### Screening crystals of four elements by maximum zone-centre phonon frequency without LO shift

We searched 11 crystals of four elements for one with a maximum zone-centre phonon frequency without LO shift of 685.1 cm⁻¹, within 20.0 cm⁻¹, computing the maximum zone-centre phonon frequency without LO shift of each candidate in turn with MACE-MPA-0 in MACE. Earlier calculations provide the volume per atom for the candidates, as summarised in the table.

```
candidate    structure  volume per atom (Å³)
AlGaInSb3         P3m1                31.822
K2NbBiO6         Fm-3m                14.399
KGe2BiO6         I-42m                11.458
Ta2Au2P3Cl3       Amm2                19.632
Zr2TiNiSi4          Pm                15.419
Zr4HfAlN6           Pm                11.637
LaSc6AlN8         Pmm2                12.099
Ca2ZrSnO6         Amm2                15.057
Zn4CdCoAu2        R-3m                15.521
Hf3Ti3Al2Ni       Amm2                17.870
Fe2CuPtB4           Pm                 8.899
```

Since crystals of four elements with a larger volume per atom have mostly shown a lower maximum zone-centre phonon frequency without LO shift in earlier results, the candidates are chosen with this in mind.

The search began with LaSc6AlN8, with a result of 629.8 cm⁻¹.

Since the result is too low, we chose KGe2BiO6, whose volume per atom is smaller at 11.458 Å³, and obtained 655.0 cm⁻¹.

The result is under the target, so the next choice was Fe2CuPtB4, with its smaller volume per atom of 8.899 Å³. It gives 679.7 cm⁻¹.

This is within the tolerance, so the crystal sought has been found after three runs.